One candidate at a time, the maximum lasting d-shell moment of 10 crystals that contain ruthenium is calculated with PBEsol+DMFT in w2dynamics 1.1.5 on the bands of Quantum ESPRESSO 7.5 until one comes to 1.701 μB within 0.070 μB. The crystal structures had been relaxed beforehand with r2SCAN. DMFT describes the paramagnet at 600 K.

For each candidate, the maximum instantaneous d-shell moment from earlier calculations is as follows.

```
candidate              max. instantaneous moment of a d shell (μB)
BaRu2As2 (I4/mmm)                                             1.47
MnGaRu2 (Heusler)                                             3.16
RuGeO4 (Cmmm)                                                 2.06
Ba3CaRu2Se9 (P-3m1)                                           1.48
SrRuO3 (I4/mcm)                                               1.85
TaRuSb (half-Heusler)                                         1.44
IrRuO4 (Cmmm)                                                 1.50
ZrAl2Ru (F-43m)                                               1.48
Al3Ru2 (P-3m1)                                                1.38
TiAl2Ru (F-43m)                                               1.61
```

In crystals that contain ruthenium, as earlier results show, a larger maximum lasting d-shell moment mostly accompanies a larger maximum instantaneous d-shell moment. The search uses this as a guide. Starting with IrRuO4, the calculated maximum lasting d-shell moment is 0.356 μB. The result falls short, so a larger maximum instantaneous d-shell moment is tried: RuGeO4, at 2.06 μB, gives 1.700 μB. This crystal is the one sought, and the search ends.